Let's search 12 films that contain oxygen for one whose ionisation energy comes to 7.320 eV, within 0.100 eV, calculating one candidate at a time with PBE in Quantum ESPRESSO. From earlier calculations we already know the mean nearest-neighbour distance of each candidate:

| candidate | crystal structure | film | mean nearest-neighbour distance (Å) |
|---|---|---|---|
| YTaO4(100) | P2_1 | 15.5 Å | 2.02 |
| ZrO2(110) | I4_1/amd | 4.3 Å | 1.98 |
| TiSnO4(100) | I-4m2 | 3.9 Å | 1.91 |
| Y2O3(0001) | P-3m1 | 5.9 Å | 2.29 |
| NbAlO4(100) | C2/m | 17.5 Å | 1.87 |
| CaWO4(001) | I4_1/a | 8.6 Å | 1.90 |
| NaBiO2(001) | C2/c | 9.6 Å | 2.19 |
| GeSnO4(010) | P2_1/c | 4.7 Å | 1.89 |
| HfSiO4(010) | Cmmm | 6.6 Å | 1.84 |
| Cs2O(11-20) | R-3m | 10.7 Å | 2.70 |
| Li2NbBiO6(11-20) | R-3 | 5.3 Å | 1.95 |
| HfTiO4(001) | C2/m | 13.0 Å | 1.90 |

We can lean on earlier results here. For films that contain oxygen, a larger mean nearest-neighbour distance mostly comes with a lower ionisation energy.

The search opens with Cs2O(11-20), with an ionisation energy of 2.111 eV. Below the target. Next is ZrO2(110), whose mean nearest-neighbour distance is smaller at 1.98 Å, giving 5.298 eV. The result lies below the target. The next candidate therefore has a smaller mean nearest-neighbour distance, namely HfSiO4(010) at 1.84 Å, and gives 7.251 eV. That matches 7.320 eV, so the search ends here after three runs.